In this exercise, we look for the share of Nb replaced by Ta at which Nb (bcc) has a mean nearest-neighbour distance of 2.8440 Å, to within 0.0007 Å. The calculations use PBEsol in GPAW. You can only run the calculation at the following settings: 0, 25, 50, 75 and 100 %.

At 0 %, the first calculation gives 2.8304 Å. Our first run sat at the end of the range of settings, and its value came out too low. Only settings on one side remain, so we try 25 % next, which gives 2.8342 Å. The linear estimate from the last two runs is about 89 %. Of the available settings, 100 % is nearest. It gives 2.8436 Å. That meets the target of 2.8440 Å within the tolerance, and the search ends.

For reference, the following table collects every run from this section in the order they were done.

```
share replaced (%)  mean nearest-neighbour distance (Å)
0                                                2.8304
25                                               2.8342
100                                              2.8436
```